At which biaxial strain in the (10-10) plane does the minimum optical phonon frequency of BeO (wurtzite) reach 317 cm⁻¹, within 1 cm⁻¹? Calculations with PBEsol in VASP answer this question. Only the following settings are available for the runs: 0, +0.8, +1.6 and +2.4 %.

With the first setting, 0 %, the value is 324 cm⁻¹. Because the opening run already used the outermost setting and came out too high, the search could move in one direction only. The next run used +1.6 %, with the result 317 cm⁻¹. This lies within the tolerance, and the search ends here.